**Matching a desired minimum direct gap within crystals of three elements**

Using GPAW at the HSE06@PBE level, we calculate the minimum direct gap of 13 crystals of three elements one at a time until a value of 1.202 eV, within 0.100 eV, is found. The calculations employ structures relaxed in advance with rev-vdW-DF2. The mean atomic mass, already known for every candidate, is listed below.

```json
[
  {"candidate": "AlBN2", "structure": "Pmmn", "mean atomic mass (u)": 16},
  {"candidate": "InPO3", "structure": "R3m", "mean atomic mass (u)": 39},
  {"candidate": "Ge3SnBr8", "structure": "P-6m2", "mean atomic mass (u)": 81},
  {"candidate": "Ga7InN8", "structure": "Cmm2", "mean atomic mass (u)": 45},
  {"candidate": "WMo3Se8", "structure": "P-6m2", "mean atomic mass (u)": 92},
  {"candidate": "MgSn2O3", "structure": "P4mm", "mean atomic mass (u)": 52},
  {"candidate": "MgPbSe2", "structure": "R3m", "mean atomic mass (u)": 97},
  {"candidate": "AlIn2N3", "structure": "Cmcm", "mean atomic mass (u)": 50},
  {"candidate": "WTeS", "structure": "Pm", "mean atomic mass (u)": 114},
  {"candidate": "BaSnO2", "structure": "P4/nmm", "mean atomic mass (u)": 72},
  {"candidate": "Sn2S3O12", "structure": "R-3", "mean atomic mass (u)": 31},
  {"candidate": "Bi2TeO2", "structure": "R3m", "mean atomic mass (u)": 116},
  {"candidate": "AlB2N3", "structure": "Amm2", "mean atomic mass (u)": 15}
]
```

Previous results for crystals of three elements reveal an inverse correlation: those with a higher mean atomic mass mostly exhibit a smaller minimum direct gap. This informs the order of evaluation. The search starts with MgPbSe2, yielding 2.418 eV. As this exceeds the target, a crystal with a higher mean atomic mass is chosen next: Bi2TeO2, with 116 u, which gives 0.708 eV. The last two results, joined by a straight line, point to a mean atomic mass of about 111 u. Among the candidates left, WTeS is nearest, with 114 u, and gives 1.181 eV. This crystal therefore meets the criterion of 1.202 eV, and the search concludes after three runs.